The task is to tune the biaxial strain in the (0001) plane for FeNiPt (P3m1) until its Fermi velocity is 3.89 ×10⁵ m/s, give or take 0.03 ×10⁵ m/s. Each run is an LDA calculation in PySCF 2.15.1. The crystal structures were relaxed beforehand with PBEsol. Runs are possible only at -2, -1, 0, +1 and +2 %.

The search begins at 0 %, where the value is 4.14 ×10⁵ m/s. This is too high. One run does not show which way to go. So a second run is made at −1 %. It gives 4.24 ×10⁵ m/s.

A straight line through the last two runs reaches the target at about +2.5 %. The nearest available setting is +2 %. It gives 3.83 ×10⁵ m/s. The results at 0 % and +2 % bracket the target. We try +1 %, which lies between them. The value is 4.00 ×10⁵ m/s. No setting meets the target. +1 % and +2 % are neighbours, and 3.89 ×10⁵ m/s lies between their results. Neither result is within the tolerance. The closest is +2 %, with 3.83 ×10⁵ m/s. A straight line between the two results reaches 3.89 ×10⁵ m/s at about +1.6 %.